### Tuning the minimum optical phonon frequency of MgAgSb (half-Heusler) by pressure

Target: a minimum optical phonon frequency of 149.9 cm⁻¹ for MgAgSb (half-Heusler), within 1.0 cm⁻¹. Setting varied: pressure. Method: PBEsol in VASP. For this question, the choice is limited to 0, 1.5, 3 and 6 GPa, since those are the only settings at which runs are possible.

A first calculation at 0 GPa returns 137.7 cm⁻¹.

Starting from an extreme setting, the first result was too low. Settings on that side are exhausted by definition, so we move inward to 1.5 GPa. The result there is 144.2 cm⁻¹.

The last two runs suggest, by a straight line, a setting of about 2.8 GPa. At 3 GPa, the closest available, the result is 150.3 cm⁻¹.

That meets the target within the tolerance, which ends the search after three runs.